At which strain along [001] under uniaxial stress does the mean nearest-neighbour distance of Sn3Te2Se (I4/mmm) come to 3.0579 Å, within 0.0010 Å? This is found out here by a series of calculations with WC, carried out in SIESTA. For this question, the settings at which runs can be carried out are 0, +0.5, +1 and +1.5 %, and no others.

At +0.5 %, the first run gives 3.0554 Å. A value that is too low has been obtained. As stretching a crystal usually moves its atoms apart, the next run is made at +1.5 %. This run yields 3.0685 Å. Since the target falls between the values found at +0.5 % and +1.5 %, a setting between them is chosen next: +1 %. This gives 3.0620 Å. For the target of 3.0579 Å, the two neighbouring settings +0.5 % and +1 % bracket the value, but each misses it by more than the tolerance. The closest result is therefore taken: 3.0554 Å, obtained with +0.5 %. A linear estimate places the target at about +0.69 %.

The table below summarises the runs described above, listed in the order in which they were performed.

| strain (%) | mean nearest-neighbour distance (Å) |
|---|---|
| 0.5 | 3.0554 |
| 1.5 | 3.0685 |
| 1 | 3.0620 |